# Dependence of the volume per atom of GaInCu2O4 (P-3m1) on biaxial strain in the (0001) plane

Calculations with PBE in Quantum ESPRESSO were used to find the biaxial strain in the (0001) plane at which GaInCu2O4 (P-3m1) has a volume per atom of 13.10 Å³, within 0.05 Å³. No setting other than -2.4, -1.2, 0, +1.2 and +2.4 % is accessible to the calculations.

A first calculation at 0 % yielded 12.76 Å³.

So far the result is too low. It is known that stretching a crystal usually gives it more volume. The search therefore moves to +2.4 %. There the value is 13.20 Å³.

The target falls between the values at 0 % and +2.4 %. A run at the intermediate setting +1.2 % gave 12.97 Å³.

No available setting meets the tolerance. The results for +1.2 % and +2.4 %, two adjacent settings, lie on either side of 13.10 Å³. The better of these is +2.4 %, giving 13.20 Å³. Interpolating linearly between them, the target would be reached at about +1.9 %.